For ScGa2InO6 (P-3m1), the question is at which biaxial strain in the (10-10) plane the mean nearest-neighbour distance reaches 1.990 Å, within 0.001 Å. Calculations with PBE in CP2K answer it one run at a time. The calculations can only be carried out at a fixed set of settings, namely -3, -2, -1 and 0 %.

The search opens at 0 %, with a result of 2.009 Å. The value so far is too high. Since stretching a crystal usually moves its atoms apart, the next setting to try is −1 %, on the side this points to. It gives 1.999 Å. Drawing a straight line through the two most recent results points to about −1.9 %. We take the closest setting, −2 %, and get 1.990 Å. That result lies within the tolerance, and the search ends here, after three runs.